Objective: a band gap of 3.37 eV ± 0.10 eV among 12 crystals that contain scandium. Method: LDA in GPAW 26.7.0, one candidate per run. Structures used here come from an earlier relaxation with PBEsol.

For guidance, the mean atomic mass of each candidate is known and tabulated here.

```
candidate,structure,mean atomic mass (u)
ScAl2InO6,R32,31
Sc3Ta3AlGaN2,Amm2,80
ScTaB2,Pmn2_1,62
ScGa4InN6,Cm,44
Sc5GaN6,P4/mmm,32
ScGa2Ni2,I4/mmm,60
Ba2ScTaO6,P4/mmm,60
Sc2AlGa3N6,P31m,34
Sc2InN3,P3m1,41
Sc2O3,P-3m1,28
ScBiO3,P4mm,60
ScGaN2,P2/m,36
```

Guiding rule, from earlier results for crystals that contain scandium: the mean atomic mass and the band gap mostly move in opposite directions, so a higher mean atomic mass points to a smaller band gap.

The search begins with ScGa2Ni2, for which the result is 0.00 eV.

The value falls short of the target. Next is Sc2O3, which has a lower mean atomic mass (28 u). Result: 3.39 eV.

This is the crystal that was looked for, and the search ends.